A crystal is sought among 10 crystals of two elements whose minimum direct gap lies within 0.20 eV of 2.14 eV. The candidates are calculated in turn with PBE, run in Elk 10.4.9. The crystal structures were relaxed beforehand with PBEsol.

For all candidates the mean atomic mass is known in advance:

| candidate | structure | mean atomic mass (u) |
|---|---|---|
| CsCl | rock salt | 84 |
| RbF | rock salt | 52 |
| NaF | rock salt | 21 |
| MgS2 | R-3m | 29 |
| CaF2 | Pnma | 26 |
| BeSe | wurtzite | 44 |
| OsAs2 | Pnnm | 113 |
| CsH | rock salt | 67 |
| ZnS | zinc blende | 49 |
| KF | rock salt | 29 |

For crystals of two elements, earlier results suggest that a higher mean atomic mass usually comes with a smaller minimum direct gap, so the choice follows that trend.

1. First, BeSe is calculated, with a minimum direct gap of 4.04 eV.
2. A candidate with a higher mean atomic mass should bring the value down. The next one is CsH, whose mean atomic mass is 67 u, and it gives 2.27 eV.

Since this value is within the tolerance of the target, the crystal is the one sought, found after two runs.